The question is which of 14 crystals of three elements reaches a maximum zone-centre phonon frequency without LO shift of 403.41 cm⁻¹, to within 30.00 cm⁻¹. Each candidate is calculated in turn using PBE+rVV10L in VASP. The candidates and their known mean atomic masses are listed in the table.

| candidate | mean atomic mass (u) |
|---|---|
| LiPd2Ge (Heusler) | 73.1 |
| HgHF (half-Heusler) | 73.5 |
| SiCO4 (F-43m) | 17.3 |
| TiSiO4 (F-43m) | 23.3 |
| FeSeS (Pmn2_1) | 55.6 |
| PbZrO3 (cubic perovskite) | 69.3 |
| SnPbO3 (cubic perovskite) | 74.8 |
| ScAlN2 (P3m1) | 25.0 |
| InAlN2 (P3m1) | 42.5 |
| PbTiO3 (cubic perovskite) | 60.6 |
| K3AuO (Pm-3m) | 66.1 |
| AlBN2 (P3m1) | 16.5 |
| ZrRu3C (Pm-3m) | 81.3 |
| CaAlSi (P-6m2) | 31.7 |

The next candidate was chosen using a trend from earlier results for crystals of three elements: a higher mean atomic mass mostly goes with a lower maximum zone-centre phonon frequency without LO shift.

The first candidate is CaAlSi, and its maximum zone-centre phonon frequency without LO shift comes out as 447.14 cm⁻¹. This is too high, so a crystal with a higher mean atomic mass is next: FeSeS, whose mean atomic mass is 55.6 u. It gives 393.10 cm⁻¹. The search stopped here, since this crystal gives the required value within the tolerance.